Here's the question. At what biaxial strain in the (001) plane does the density of Ta2O5 (C2/c) reach 8.77 g/cm³, within 0.01 g/cm³? We answer it with PBEsol calculations in SIESTA. Runs are possible at 0, +0.5, +1 and +1.5 %. That's the full list.

First run: 0 %. Result: 8.87 g/cm³.
So far the value is too high. We know that stretching a crystal usually lowers its density. So the next setting is +1 %. It gives 8.77 g/cm³.
That is within the tolerance. We stop here.